The task is to tune the biaxial strain in the (0001) plane for Sr3CdIrO6 (R-3c) until its maximum atomic spin moment is 0.342 μB, give or take 0.006 μB. Each run is an LDA calculation in the unnamed plane-wave code. The available settings are -1.6, -0.8, 0, +0.8 and +1.6 %. No other values can be run.

The first run is at 0 %. It gives 0.297 μB. That is below the target. A single run cannot tell the direction, so we also try −0.8 %. It gives 0.267 μB. That moved away from the target. We turn around and try +1.6 %. The result is 0.341 μB. The result lies within the tolerance, so the search is over.

The table sums up the runs. The rows follow the order of calculation.

| strain (%) | max. spin moment of an atom (μB) |
|---|---|
| 0 | 0.297 |
| −0.8 | 0.267 |
| 1.6 | 0.341 |